Screening films that contain indium for a wanted ionisation energy

We are looking among 8 films that contain indium for one with an ionisation energy of 5.251 eV, to within 0.030 eV. Each candidate is calculated separately with PBE+D3 in CP2K. The table below lists the mean nearest-neighbour distance of each candidate, taken from earlier calculations.

```
candidate	crystal structure	film	mean nearest-neighbour distance (Å)
GaInAsN(11-20)	–	8 Å, As at the surface	2.1019
In3Sb2As(010)	Imm2	13.8 Å	2.7368
InSb(11-20)	wurtzite	4.7 Å	2.8217
InP(10-10)	wurtzite	14.4 Å	2.5420
Ga2In2SbAsN2(11-20)	–	8 Å, Sb at the surface	2.1225
Ga2In2AsPN2(11-20)	–	8 Å, P at the surface	2.0892
GaInSbP(11-20)	R3m	8.5 Å	2.4910
GaIn2Sb3(010)	Imm2	13.5 Å	2.7614
```

To pick candidates we lean on earlier results for films that contain indium: those with a larger mean nearest-neighbour distance mostly have a lower ionisation energy. We start with In3Sb2As(010), which gives 4.527 eV. To bring the value up we choose a smaller mean nearest-neighbour distance: Ga2In2AsPN2(11-20) has 2.0892 Å and gives 5.248 eV. The result lies within the tolerance, so this crystal is the one we wanted.